Here the thickness of a film with (001) faces serves as the setting to be tuned. The goal is a work function of 4.208 eV for YSb (rock salt), within 0.010 eV, as calculated with PBEsol in VASP. Runs could be carried out at 9.2, 12.2, 15.3 and 18.3 Å and at no other setting.

The search begins at 9.2 Å, which gives 3.959 eV. The first run was made at an extreme setting. Its result was too low. This left only the settings on one side as candidates. The next choice was 15.3 Å, which gave 4.228 eV. Since the results at 9.2 Å and 15.3 Å bracket the target, 12.2 Å is chosen next. It yields 4.201 eV. The result meets the target of 4.208 eV within the tolerance. No further run is needed, and the search ends after three runs.